We determine the strain along [11-20] under uniaxial stress at which the uniaxial stress of Sc2O3 (R3m) reaches -1.566 GPa, within 0.300 GPa, using PBEsol calculations in GPAW. Calculations are available only at -2.4, -1.2, +1.2 and +2.4 %.

Starting at +1.2 %, we obtain 1.588 GPa.
It is known that more stretching needs more tensile stress. As the result was too high, the search moved to -1.2 % and obtained -1.740 GPa.
With this, the search for -1.566 GPa is complete after two runs.
An interpolation between the runs puts the setting for exactly -1.566 GPa at about -1.07 %.